**Finding the share of Zn replaced by Mg that gives Zn2HgSe3 (Imm2) a chosen density**

Let me now determine at which share of Zn replaced by Mg the density of Zn2HgSe3 (Imm2) equals 4.748 g/cm³ to within 0.070 g/cm³. I calculate it with MACE-MPA-0, running MACE. The runs I have available cover 0, 25, 50, 75 and 100 % and nothing in between.

Starting at 50 %, I find 5.379 g/cm³. That is too high, and a single run does not tell me which way to go, so I try 0 % next. This gives 6.080 g/cm³. From a straight line through the two latest points I estimate about 95 %. So I run at 100 %, the nearest setting available, and find 4.737 g/cm³. The result lies within the tolerance of the target, so I am done after three runs.

I collect every run from the steps above in the following table, in the order in which they were made.

| share replaced (%) | density (g/cm³) |
|---|---|
| 50 | 5.379 |
| 0 | 6.080 |
| 100 | 4.737 |